Task: find the strain along [0001] under uniaxial stress at which the uniaxial stress of Ga5Sb3As2 (R3m) reaches -2.29 GPa, within 0.30 GPa. Each run calculates the uniaxial stress with PET-OMAD-S in UPET. The available settings are -3, -1.5, +1.5 and +3 %. Runs at other settings are not possible.

The search starts at -3 % with a result of -2.83 GPa. So far the value is too low. Given that more stretching needs more tensile stress, -1.5 % is run next and produces -1.41 GPa. The target -2.29 GPa lies between the results for the neighbouring settings -3 % and -1.5 %, but neither is within the tolerance. The closest is -3 %, with -2.83 GPa. A straight line between the two results reaches the target at about -2.4 %.